The following question is considered: which of 11 crystals that contain titanium has a formation energy of −1.6948 eV/atom, within 0.1000 eV/atom? The formation energy is obtained with PBEsol in VASP, one candidate after another. The mean nearest-neighbour distance of each candidate is known from earlier calculations and is listed in the table below.

```
candidate             structure  mean nearest-neighbour distance (Å)
SrTiO3         cubic perovskite                                2.109
TiWC2                      R-3m                                2.153
TiVGe4                     F222                                2.580
Ba2CaTi4PbO12            I4/mmm                                2.116
TiCdAs2                     R3m                                2.462
CsLaTi2Te6                P-6m2                                2.926
Ti2Co2NiSi4                P3m1                                2.336
TiCo6SiGe5                 P6mm                                2.407
Zr2HfTiO8                  Immm                                2.012
HfTiTa2O8                  Cmm2                                2.005
Zr2Ti2VN5                  R-3m                                2.148
```

Earlier results for crystals that contain titanium show that those with a larger mean nearest-neighbour distance mostly have a higher formation energy. This is used to guide the choice of candidates.

For the first candidate, TiWC2, the calculation gives −0.5146 eV/atom.

Since the value exceeds the target, a candidate with a smaller mean nearest-neighbour distance is chosen, namely HfTiTa2O8 (2.005 Å). The calculation yields −3.0347 eV/atom.

If the last two results are joined by a straight line, the target corresponds to a mean nearest-neighbour distance of about 2.084 Å. Among the remaining crystals, SrTiO3, at 2.109 Å, lies nearest. It yields −3.2847 eV/atom.

For SrTiO3, the result departs from the target instead of approaching it. The mean nearest-neighbour distance therefore cannot be the sole guide, and the search goes on. To raise the result, a crystal with a larger mean nearest-neighbour distance is required, and Zr2Ti2VN5, with 2.148 Å, is selected. It gives −1.7458 eV/atom.

This crystal meets the target of −1.6948 eV/atom within the tolerance and is thus the one that was sought. The search required four runs.